Sought: a crystal, out of 12 sheets that contain bromine, whose ionisation energy is within 0.1 eV of 6.0 eV. Method: LDA. Program: GPAW. One candidate per run. Structures: relaxed with rev-vdW-DF2 prior to the calculations reported here.

Table: band gap of the candidates, from earlier calculations.

| candidate | form | band gap (eV) |
|---|---|---|
| MnZnBr4 | 2 layers | 1.093 |
| InBr | single layer | 2.402 |
| CrGaS2Br2 | single layer | 0.250 |
| GaSBr | 2 layers | 1.286 |
| GePbPBr | single layer | 0.682 |
| CdPbBr4 | 2 layers | 2.726 |
| MoBr2O2 | single layer | 0.918 |
| Al2InTlBr8 | 2 layers | 2.201 |
| CrSBr | 2 layers | 0.157 |
| PbBr2 | parallel, Br over Br | 2.526 |
| AlTlBr4 | single layer | 2.525 |
| CrBr3 | single layer | 1.344 |

The selection uses a trend seen in earlier results for sheets that contain bromine: a larger band gap mostly comes with a higher ionisation energy. Run 1: CrSBr, ionisation energy 5.8 eV. Since the result falls short of the target, the search turns to GePbPBr, whose band gap is larger, at 0.682 eV. Its result is 5.5 eV. With GePbPBr, the result moved away from the target instead of toward it. The band gap alone does not decide, and the search is continued. Since the result falls short of the target, the search turns to CrBr3, whose band gap is larger, at 1.344 eV. Its result is 6.3 eV. From the last two results, a linear estimate places the target at a band gap of about 1.096 eV. The candidate nearest to this is MnZnBr4, with a band gap of 1.093 eV. It gives 6.0 eV. This meets the target within the tolerance, and the search among the crystals ends here.